Which of 12 films that contain indium has a surface energy of 1.4 J/m², within 0.1 J/m²? The surface energy is calculated with r2SCAN in VASP for one candidate at a time. Earlier calculations give the mean nearest-neighbour distance of each candidate, listed in the following table.

| candidate | crystal structure | film | mean nearest-neighbour distance (Å) |
|---|---|---|---|
| InAuO2(10-10) | R-3m | 3.8 Å | 2.02 |
| InAgSn(11-20) | P3m1 | 3.5 Å | 2.73 |
| InAg2Au(11-20) | P3m1 | 4.5 Å | 2.76 |
| InAgO2(10-10) | R-3m | 3.8 Å | 2.06 |
| AlIn2Sb3(010) | Imm2 | 6.8 Å | 2.75 |
| AlInP2(110) | I-42d | 6.0 Å | 2.38 |
| In2SbP(11-20) | P3m1 | 6.7 Å | 2.61 |
| Ga2InAs3(010) | Imm2 | 12.5 Å | 2.47 |
| Al2InP3(100) | Imm2 | 5.9 Å | 2.37 |
| Al2InSb2As(010) | Cm | 8.7 Å | 2.55 |
| In5Sb3As2(11-20) | R3m | 4.5 Å | 2.69 |
| InCuTe2(110) | I-42d | 8.9 Å | 2.60 |

Within films that contain indium, earlier results link a larger mean nearest-neighbour distance to a smaller value of surface energy in most cases. The candidates are chosen accordingly.

The calculation for InAg2Au(11-20), taken first, yields 0.8 J/m². This result is too low, so the next candidate has a smaller mean nearest-neighbour distance: AlInP2(110), with 2.38 Å. It gives 0.9 J/m². Too low a value calls for a smaller mean nearest-neighbour distance, so InAuO2(10-10) (2.02 Å) follows. It gives 1.4 J/m². With this result the search for a crystal matching 1.4 J/m² is complete.